Using PBE+D3(BJ) in VASP, we calculate the strain normal to the plane of NbWTeS3 (Pm) at several settings of the biaxial strain in the (001) plane, looking for the one that gives 0.18 % within 0.03 %. Runs are available at -1, -0.5, +0.5 and +1 % and at no other settings.

Starting at -1 %, the calculation returns 0.39 %. Our current value is too high. Because a crystal that is stretched in a plane usually gets thinner across it, the next run uses +0.5 %, and the result is -0.15 %. A linear estimate from the last two runs points to about -0.42 %. The nearest setting available is -0.5 %, and there the result is 0.17 %. This lies within the tolerance, so we are done.